# Memo: biaxial strain in the (11-20) plane needed to reach a target strain normal to the plane for BaSi2 (CdI2 type)

Target: a strain normal to the plane of 0.43 % for BaSi2 (CdI2 type), within 0.07 %. The setting varied is biaxial strain in the (11-20) plane, and the strain normal to the plane is calculated with r2SCAN using GPAW. Runs are available only at -1.5, -0.75, +0.75 and +1.5 %.

At +0.75 %, the starting point, the result is -0.38 %. The value so far is too low. Since a crystal that is stretched in a plane usually gets thinner across it, the next run moves to -0.75 %, which gives 0.39 %. The result meets the target (0.43 %) within tolerance. Search complete.